What biaxial strain in the (0001) plane puts the density of CoNi3Si4 (R3) at 6.650 g/cm³? Within 0.007 g/cm³ is good enough. We try settings one by one with PBEsol in VASP. We can't pick any setting we like. We can run at -1.5, -1, -0.5 and 0 %, and only there.

Start with 0 %. It comes out at 6.598 g/cm³. Our value is too low. Because stretching a crystal usually lowers its density, the next step is -0.5 %. It gives 6.633 g/cm³. Still short of the target. We go further, to -1.5 %. There it's 6.705 g/cm³. We know it's between -1.5 % and -0.5 %. Try -1 %. That gives 6.669 g/cm³. We cannot meet the target of 6.650 g/cm³ with any setting. The two neighbours -1 % and -0.5 % bracket it. Each one misses. The closer one is -0.5 %, at 6.633 g/cm³. Straight-line interpolation gives about -0.74 %.